This entry searches 11 crystals of space group Pmmm for a density of states near the Fermi level of 1.5 states/eV per atom, within 0.1 states/eV per atom. Each candidate is calculated in turn with RPBE in GPAW 26.7.0. Before these calculations, each structure had been relaxed with PBEsol.

The table below gives the known mean atomic mass of every candidate.

```
candidate,mean atomic mass (u)
FeNiPdPt,104.0
AlFePtRh,95.2
HfTi2NbSi4,59.9
CoCu3,62.4
TiVSi2,38.7
Ti3NbSi2Ge2,54.7
NiPdPtRu,115.3
CoNiPdPt,104.8
MnNiPdPt,103.8
FeCoNiPd,70.0
HfTiSi2,70.6
```

Earlier results for crystals of space group Pmmm show that a higher mean atomic mass mostly goes with a higher density of states near the Fermi level. This guides the choice of candidates. FeNiPdPt is calculated first. It gives 0.8 states/eV per atom. This is too low. A crystal with a higher mean atomic mass is next: NiPdPtRu, with 115.3 u. It gives 1.5 states/eV per atom. This crystal is the one sought. The search ends.